### Matching a required formation energy within crystals of space group R3

The task is to find, among 11 crystals of space group R3, one whose formation energy is −0.53 eV/atom within 0.10 eV/atom. The formation energy comes from r2SCAN calculations in the unnamed code, run for one candidate at a time.

The table lists the volume per atom for each candidate, as obtained in earlier calculations.

| candidate | volume per atom (Å³) |
|---|---|
| Zn4SiGe3O12 | 9.20 |
| ScAlGaInO6 | 10.57 |
| Co4SiGe3 | 11.63 |
| Sc3InO6 | 11.95 |
| ZrHf3W2N6 | 11.32 |
| Sc3GaO6 | 11.15 |
| Si13Ge | 20.32 |
| Sc3AlO6 | 10.79 |
| LaFe2BiO6 | 12.42 |
| NbAgS3 | 21.01 |
| HfZn2SiO6 | 9.95 |

For crystals of space group R3, earlier results link a larger volume per atom to a higher formation energy in most cases. This is used to pick the next candidate.

Starting with HfZn2SiO6, the calculated formation energy is −2.57 eV/atom.

Too low. The next candidate is Si13Ge, whose volume per atom is larger at 20.32 Å³, and it gives 0.00 eV/atom.

The result is above the target, so I moved to a crystal with a smaller volume per atom, namely LaFe2BiO6 at 12.42 Å³. It gives −2.06 eV/atom.

No hit this time. The computed values point to a volume per atom between 12.42 Å³ and 20.32 Å³ for the crystal we are after, and no remaining candidate sits in that range. Si13Ge came closest with 0.00 eV/atom.